The aim is an electron affinity of 5.015 eV for Bi2Te2S (single layer), with a tolerance of 0.030 eV. The required biaxial strain in its plane is located by a series of PBEsol calculations in GPAW. The geometries used here had been obtained beforehand by relaxation with PBE. The settings considered here are restricted to 0, +1, +2 and +4 %.

Starting at 0 %, the calculation gives 4.420 eV. The first calculation used the setting at one end of the range and gave a value below the target. The search was accordingly restricted to the remaining side, where +1 % yielded 4.585 eV. A straight line through the last two runs reaches the target at about +3.6 %. The nearest available setting, +4 %, gives 5.025 eV. With this value, the target of 5.015 eV is met within the tolerance, so the search was ended after three runs.